### Finding the pressure that gives GaInN2 (P4/mmm) a target volume per atom

We want to find the pressure that brings the volume per atom of GaInN2 (P4/mmm) to 11.362 Å³, give or take 0.050 Å³, using SevenNet-l3i5 in SevenNet 0.13.0. Runs can be done at 0, 5, 10 and 20 GPa, but not at any setting in between or beyond.

We start at 0 GPa and get 11.649 Å³. The current result is too high. Given that pressure lowers the volume per atom, the setting 10 GPa is the sensible next step, and it yields 11.109 Å³. A straight line through the last two runs reaches the target at about 5.3 GPa. The nearest available setting is 5 GPa, which gives 11.366 Å³. That meets the target of 11.362 Å³. The search is complete after three runs.

All runs from this study are collected in the following table, from first to last.

```
pressure (GPa),volume per atom (Å³)
0,11.649
10,11.109
5,11.366
```